The aim is to find the pressure at which the mean nearest-neighbour distance of NaCrSe2 (C2/m) reaches 2.653 Å, to within 0.003 Å. This is answered with PBE calculations in VASP. Only the settings 0, 1, 2 and 3 GPa are available for these runs.

Run one is made at 0 GPa and gives 2.674 Å. It is known that pressure usually brings the atoms closer together. With the present value too high, the search therefore moves to 2 GPa, which returns 2.645 Å. The last two points, joined by a straight line, meet the target at around 1.4 GPa. Taking the nearest available setting, 1 GPa, the result is 2.659 Å. No setting meets the tolerance. The target of 2.653 Å lies between the results for the neighbouring settings 1 GPa and 2 GPa, but neither is close enough. The nearer is 1 GPa, at 2.659 Å. A straight line between the two results reaches the target at about 1.4 GPa.